At which biaxial strain in the (100) plane does the strain normal to the plane of TiSe2O6 (P2_1/c) come to 0.615 %, within 0.200 %? We answer this with PBE calculations in Quantum ESPRESSO 7.5. Runs are available at -3, -1.5, +1.5 and +3 % and at no other setting.

The search begins at -3 %, which gives 1.455 %. The value so far is too high. Since a crystal that is stretched in a plane usually gets thinner across it, the search moves to +1.5 %, which gives -0.795 %.

A straight line through the two latest points meets the target near -1.3 %. At -1.5 %, the closest available setting, we obtain 0.698 %. With this the search reaches 0.615 % within the tolerance and stops.

The table that follows summarizes the runs above, ordered as we make them.

```
strain (%)  normal strain (%)
-3                      1.455
1.5                    -0.795
-1.5                    0.698
```